Find the biaxial strain in the (001) plane for which the density of MnAl2O4 (spinel) equals 4.21 g/cm³, within 0.01 g/cm³. The calculations use PBEsol and run in Quantum ESPRESSO. The allowed settings are -2.4, -1.6, -0.8 and 0 %. We cannot run a calculation at any other setting.

At -1.6 %, the first calculation gives 4.24 g/cm³. We have a value that is too high. It is known that stretching a crystal usually lowers its density. This points to -0.8 % as the next setting. That run gives 4.21 g/cm³. The run at -0.8 % gives 4.21 g/cm³, within the tolerance. The answer is -0.8 %, found after two runs.